Mean nearest-neighbour distance of HfO2 (Pnma) as a function of biaxial strain in the (001) plane

For HfO2 (Pnma), the biaxial strain in the (001) plane is varied until the mean nearest-neighbour distance is within 0.0010 Å of 2.1395 Å. All runs use PET-MAD-S 1.6 in UPET. Runs exist for -2.4, -1.2, 0, +1.2 and +2.4 % only. Other settings are not covered.

Run 1: 0 %, result 2.1351 Å. The result is too low. A second point at +2.4 % is needed to establish the direction. It gives 2.1174 Å.

The last step moved away from the target. The next run is on the other side, at -1.2 %, and gives 2.1390 Å. This value meets the target within the tolerance, and the search is finished after three runs.